At what biaxial strain in the (001) plane does the Fermi velocity of ZrN (rock salt) come to 10.20 ×10⁵ m/s, within 0.03 ×10⁵ m/s? This is settled by calculations with PBEsol in the unnamed code. No settings other than 0, +1.2, +2.4 and +3.6 % were accessible to the calculations.

The first run, at +3.6 %, gives 9.83 ×10⁵ m/s.

The value from the first run, made at an extreme setting, lies below the target. With the search thus confined to one side, +1.2 % follows and gives 10.20 ×10⁵ m/s.

This lies within the tolerance, and the search ends after two runs.